For TiSi2 (Fddd), the strain along [100] under uniaxial stress is sought at which the density equals 4.285 g/cm³ within a tolerance of 0.007 g/cm³. The calculations are done with LDA in SIESTA. A run may be performed at each of the settings -2.4, -1.2, 0, +1.2 and +2.4 %, but at no other setting.

At 0 %, the first calculation yields 4.250 g/cm³.

The current value is too low. It is known that stretching a crystal usually lowers its density, so the search continues with -2.4 %, which yields 4.324 g/cm³.

The straight line through the two most recent results meets the target at roughly -1.1 %. At -1.2 %, the nearest setting available, the result is 4.287 g/cm³.

This lies within the tolerance of the target value, and no further runs are needed.